PBE calculations with VASP 6.6.1 locate the biaxial strain in the (001) plane giving NiPdGe2 (Pmn2_1) a mean nearest-neighbour distance of 2.4503 Å (tolerance 0.0007 Å). The accessible settings are restricted to 0, +1.2, +2.4 and +3.6 %.

Starting at 0 % gives 2.4396 Å. With the value too low, the next step follows from physics: stretching a crystal usually moves its atoms apart. Hence +1.2 %, giving 2.4449 Å. Linear estimation puts the target at about +2.4 %. The nearest setting available is +2.4 %, giving 2.4499 Å. With this result within tolerance, the search for 2.4503 Å ends.